**Which biaxial strain in the (100) plane gives Si2SnO6 (C2) the wanted minimum direct gap**

Target: a minimum direct gap of 3.666 eV for Si2SnO6 (C2), within 0.006 eV. The biaxial strain in the (100) plane is varied. Runs use revPBE+D3(BJ) in CP2K. Runs are available only at -2.4, -1.2, 0, +1.2 and +2.4 %.

First run: 0 %, giving 3.638 eV.

This is below the target. To find the direction, a second run is made at +2.4 %. It gives 3.579 eV.

A straight line through the last two runs reaches the target at about −1.1 %. The nearest setting available is −1.2 %. It gives 3.663 eV.

That is close enough to 3.666 eV. Search done after three runs.